### Finding a target band gap among crystals that contain oxygen

Sought is a crystal among 14 crystals that contain oxygen whose band gap is 2.804 eV (within 0.100 eV). Candidates are calculated one after the other with LDA, using VASP 6.6.1.

From earlier calculations, the following values of formation energy are available for the candidates:

```
candidate	structure	formation energy (eV/atom)
Sr2HfTiO6	P4mm	-3.678
LuTaO4	I-4m2	-3.636
BaCaTi2O6	I-42m	-3.517
Zr2GeSnO8	Immm	-2.888
V4BeCdO8	F-43m	-2.506
Sc2MnAlO6	P4/mmm	-2.867
SrCaTi2O6	P4/mmm	-3.561
MgTiSnO5	Cmc2_1	-2.808
W3MoO12	P4/mmm	-2.411
TiPbO4	Cmmm	-2.275
LuScNb2O8	I-4m2	-3.332
Sr2NbPbO6	P4/mmm	-2.640
MgO	Pm-3n	-2.895
Mg5CdO6	Cm	-2.651
```

The candidates were chosen with the help of a trend seen in earlier results for crystals that contain oxygen: where the formation energy is higher, the band gap is mostly smaller.

First, LuScNb2O8 is tried, giving 3.541 eV. Since the value is too high, a higher formation energy is looked for. MgO (−2.895 eV/atom) is chosen and gives 2.854 eV. The search is complete at this point. The crystal sought is this one, found after two runs.